Tuning the mean nearest-neighbour distance of Mg2Pt (I4/mcm) by varying the thickness of a film with (101) faces

At which thickness of a film with (101) faces does the mean nearest-neighbour distance of Mg2Pt (I4/mcm) come to 2.6536 Å, within 0.0030 Å? This is found out here by a series of calculations with r2SCAN, carried out in the unnamed plane-wave code. It should be kept in mind that runs are possible at 6.3, 10.5, 14.7 and 18.9 Å and at no other settings.

A value of 2.6115 Å is found in the first run, which is made at 6.3 Å.

The search was started at an extreme setting, and the result came out too low. Only one direction is left open. With 14.7 Å, the next run yields 2.6556 Å.

The difference from the target, 2.6536 Å, is now within the tolerance, so the search can be ended.